**Matching a shear modulus within crystals of space group R3m**

We search 11 crystals of space group R3m for a shear modulus of 32.3 GPa within 4.0 GPa, running PET-MAD-S 1.6 in UPET for one candidate after another. Earlier calculations give the following values of volume per atom for the candidates.

| candidate | volume per atom (Å³) |
|---|---|
| ZrTi2Ta2N5 | 10.5 |
| InBP2 | 18.2 |
| Mg3ZnTe3Se | 30.5 |
| Ti2Si3C5 | 11.4 |
| AlB4P5 | 13.1 |
| Al7Sb2As4P | 24.3 |
| Mg5Te3Se2 | 30.6 |
| HfTa2WC4 | 11.2 |
| AlInBi2 | 35.2 |
| Zn3Hg2Se2S3 | 23.3 |
| Ba4SrAl9 | 27.3 |

Earlier results for crystals of space group R3m show that those with a larger volume per atom mostly have a lower shear modulus. This guides the choice of the next candidate. Starting with AlB4P5, we obtain a shear modulus of 107.1 GPa. Since the value is too high, we choose Ba4SrAl9, whose volume per atom is larger at 27.3 Å³. The result is 29.8 GPa. This crystal meets the target of 32.3 GPa within tolerance, so the search stops.